The mean nearest-neighbour distance of CaO (rock salt) depends on the pressure. We look for the setting that gives 2.3429 Å, within 0.0030 Å. Each run uses LDA in CP2K. Our data set gives results at 0, 4, 8 and 12 GPa only.

The first run, at 0 GPa, gives 2.3658 Å. Here pressure usually brings the atoms closer together. Our result is too high, so 8 GPa is the sensible next step. It yields 2.3211 Å. The linear estimate from the last two runs is about 4.1 GPa. The nearest setting we can use is 4 GPa. The result is 2.3420 Å. This is close enough. We end the search here.